### Finding the thickness of a film with (11-20) faces at which GaAs (wurtzite) has the ionisation energy we want

The goal is an ionisation energy of 5.208 eV for GaAs (wurtzite), within 0.020 eV. We look for the thickness of a film with (11-20) faces that gives it. The runs use PBE in GPAW 26.7.0. Nothing between the listed points is computed. The available settings are 4.1, 6.1, 8.1 and 10.1 Å.

At 10.1 Å, the first run gives 5.121 eV. At the extreme setting used first, the computed value is too low. The remaining settings lie on a single side, and 6.1 Å is taken next. It gives 5.316 eV. Now the target is caught between 6.1 Å and 10.1 Å. We run at 8.1 Å. The result is 5.201 eV. That is close enough to the target. The search took three runs.